### Looking through crystals of space group P2_1/c for the right formation energy

Which of the 10 crystals of space group P2_1/c has a formation energy of −3.877 eV/atom, give or take 0.100 eV/atom? I checked one candidate at a time with LDA calculations in CP2K 2026.2.

I have listed the volume per atom for every candidate below, as known from earlier calculations.

```
candidate  volume per atom (Å³)
ZnCdSe4                   21.61
ZrS2                      19.23
ZrSe2                     22.21
InCuBr3                   23.80
TiO2                       9.26
ZrO2                      11.32
CdP4                      19.73
SiGeO4                     8.35
BiSe                      29.09
CaLa2TiO6                 13.07
```

To choose, I relied on what earlier results show for crystals of space group P2_1/c: where the volume per atom is larger, the formation energy is mostly higher too.

1. BiSe came first and gave −0.131 eV/atom.
2. Too high, so I picked ZrO2, whose volume per atom of 11.32 Å³ is smaller. Its result was −3.839 eV/atom.

This one fits, and the search ended after two runs.